# Matching a set Fermi velocity: survey of crystals that contain copper

Which of 10 crystals that contain copper has a Fermi velocity of 2.61 ×10⁵ m/s, within 0.10 ×10⁵ m/s? Candidates are calculated one by one, using PBE in the unnamed code.

The table below lists the mean nearest-neighbour distance of every candidate, as obtained in earlier calculations.

\begin{tabular}{lrr}
\hline
candidate & structure & mean nearest-neighbour distance (Å) \\
\hline
Co2CuAg & P4mm & 2.50 \\
NiCuAgPd & Cm & 2.64 \\
CoCuSbP & P3m1 & 2.38 \\
GaCuSe2 & P3m1 & 2.42 \\
ZnCu & Pmma & 2.57 \\
FeCuTeO & P3m1 & 2.13 \\
FeCuSeO & P3m1 & 2.09 \\
FeCuSO & P3m1 & 2.08 \\
YCu & CsCl type & 3.02 \\
Co2Cu & I4/mmm & 2.45 \\
\hline
\end{tabular}

For crystals that contain copper, previous results indicate that the Fermi velocity is mostly higher where the mean nearest-neighbour distance is larger. The choice of the next candidate follows this trend. We began with FeCuSeO, which gives 2.19 ×10⁵ m/s. This is below the target, so a crystal with a larger mean nearest-neighbour distance was chosen next: CoCuSbP, whose mean nearest-neighbour distance is 2.38 Å. It gives 4.96 ×10⁵ m/s. The straight line through the two latest results meets the target at a mean nearest-neighbour distance of about 2.13 Å. Among the remaining crystals FeCuTeO, with 2.13 Å, is closest, and its result is 2.67 ×10⁵ m/s. That identifies the crystal sought. The search is complete after three runs.